**Biaxial strain in the (001) plane as a means of setting the volume per atom of TiO2 (rutile)**

Calculations with Buckingham in LAMMPS are used to locate the biaxial strain in the (001) plane at which the volume per atom of TiO2 (rutile) reaches 10.66 Å³ to within 0.03 Å³. Runs are limited to 0, +1.2, +2.4 and +3.6 %, and no intermediate settings are available.

The first run, at 0 %, gives 10.12 Å³. So far the value is too low. It is known that stretching a crystal usually gives it more volume. The search therefore moves to +2.4 %, which gives 10.46 Å³.

Drawing a straight line through the two most recent points gives about +3.8 % for the target. The closest setting we can use is +3.6 %, and it yields 10.64 Å³. The target value is thus reached within the tolerance, and the search ends at this point.